I ask at which strain along [010] under uniaxial stress the minimum direct gap of AlGaInP3 (Cm) reaches 1.29 eV, within 0.01 eV, and answer it with PBE calculations in Quantum ESPRESSO. I can only run calculations at the following settings: -4.5, -3, -1.5 and 0 %.

The first run, at 0 %, gives 1.46 eV. The first run used a setting at one end of the available range, and its result was too high. Only the settings on one side of it are left, so I run -1.5 % next. It gives 1.43 eV.

The change was in the right direction but too small, so I take -3 % next and obtain 1.38 eV. The linear estimate through the last two points is -5.7 %. Taking the nearest available setting, -4.5 %, I obtain 1.29 eV. The result falls inside the tolerance, and I stop the search at this point.